# Tuning the band gap of GaInP2 (R3m) by pressure

For GaInP2 (R3m), the band gap depends on the pressure. Using GLLB-SC in GPAW, we search for the pressure that gives 1.526 eV, within 0.006 eV. These calculations start from structures relaxed with PBEsol. Consider only 0, 0.5, 1 and 1.5 GPa, since runs at any other setting are not possible here.

Start with 0 GPa. The result is 1.485 eV.

The first value is too low, and it was obtained at an end of the range. Only one direction is left. Setting 1 GPa gives 1.563 eV.

A straight line through the last two runs reaches the target at about 0.53 GPa. The nearest available setting is 0.5 GPa, which gives 1.524 eV.

This meets the target of 1.526 eV within the tolerance. The search ends after three runs.